We looked for the biaxial strain in the (10-10) plane at which CuAgAu3Sn3 (P3m1) has a strain normal to the plane of -2.053 %, to within 0.500 %, using r2SCAN in VASP 6.6.1. Runs were only possible at -3, -1.5, +1.5 and +3 %.

The search began at +3 %. The result was -4.693 %. Because a crystal that is stretched in a plane usually gets thinner across it and the last result was too low, the next setting followed directly: -1.5 %. Its run gave 2.321 %. The last two runs, joined by a straight line, pointed to about +1.3 %. The next run was at +1.5 %, the nearest available setting, and gave -2.341 %. With that, the target was met and the search was closed.

The runs described above are collected in the following table, in the order they were made.

```
strain (%)  normal strain (%)
3                      -4.693
-1.5                    2.321
1.5                    -2.341
```